Finding the share of Si replaced by C that gives SiO2 (P3_121) a target density

For SiO2 (P3_121) we ask which share of Si replaced by C gives a density of 3.184 g/cm³ within 0.040 g/cm³. The answer comes from a series of PBEsol calculations carried out in ABINIT 10.8.3. Keep in mind that runs are possible only at 0, 33.3, 66.7 and 100 %.

At 100 %, the starting point, the result is 3.416 g/cm³.

The first run used a setting at one end of the range, and its value came out too high. That leaves only settings on one side, so the next run uses 33.3 %, which gives 2.940 g/cm³.

Fitting a straight line through the last two results gives about 67 %. The next run is at 66.7 %, as close as we can get, and it gives 3.197 g/cm³.

With this, we are within the tolerance of the target, and no further runs are needed.

The table below lists every run described above, in the order in which it was made.

| share replaced (%) | density (g/cm³) |
|---|---|
| 100 | 3.416 |
| 33.3 | 2.940 |
| 66.7 | 3.197 |